### Setting the strain along the line at right angles to a shortest lattice vector under uniaxial stress to hit a target minimum direct gap for Mo2Se3S (single layer)

To find the strain along the line at right angles to a shortest lattice vector under uniaxial stress that gives Mo2Se3S (single layer) a minimum direct gap of 1.625 eV (within 0.004 eV), I ran FLEUR MaX-R8.1 with WC at several settings. I didn't relax the structures with the method used here. They had been relaxed with PBEsol beforehand. Keep in mind that the settings are limited to -1, 0, +1 and +2 %.

First I tried 0 %. The result was 1.605 eV.

That is too low. One run doesn't tell which way to go, so I ran a second one at -1 %. It gave 1.623 eV.

This lies within the tolerance of the target. The search took two runs.